There are 10 bromine-doped crystals that contain sulfur to choose from. We want one whose substitution energy is 0.909 eV, to within 0.050 eV. The substitution energy is calculated for each candidate in turn, with the unnamed code at the r2SCAN+D3(BJ) level.

The table below shows the distance to the site's neighbours for each candidate. These values come from earlier calculations.

```
candidate  crystal structure                      defect  mean distance to neighbours (Å)
In2S3                   R-3c  Br-doped, cell of 30 atoms                           2.9400
Sn2SeS3                 R-3m  Br-doped, cell of 24 atoms                           2.8713
SiS2               CdI2 type  Br-doped, cell of 54 atoms                           2.6191
Pt4Te7S                 P3m1  Br-doped, cell of 36 atoms                           2.7470
TiS2               CdI2 type  Br-doped, cell of 27 atoms                           2.6700
NbW2MoS8                Pmm2  Br-doped, cell of 48 atoms                           2.5937
W3MoTe4S4                 Pm  Br-doped, cell of 24 atoms                           2.5986
CuCSN                    R3m  Br-doped, cell of 32 atoms                           1.7818
Sc2S3                   Fddd  Br-doped, cell of 40 atoms                           2.7889
GeS2                P4_2/nmc  Br-doped, cell of 24 atoms                           2.5667
```

Among bromine-doped crystals that contain sulfur, a larger distance to the site's neighbours mostly goes with a lower substitution energy. This comes from earlier results. It helps us pick the next candidate. First up is Br-doped Sc2S3, with a substitution energy of 0.380 eV. Too low. We move to a smaller distance to the site's neighbours and try Br-doped SiS2 (2.6191 Å). The result is 0.748 eV. A straight line through the last two points hits the target near a distance to the site's neighbours of 2.5448 Å. The best remaining match is Br-doped GeS2, at 2.5667 Å. Its result is 1.125 eV. Above target. The next choice is Br-doped W3MoTe4S4, with a larger distance to the site's neighbours of 2.5986 Å. Its result is 0.904 eV. This crystal matches the target within the tolerance. The search is done.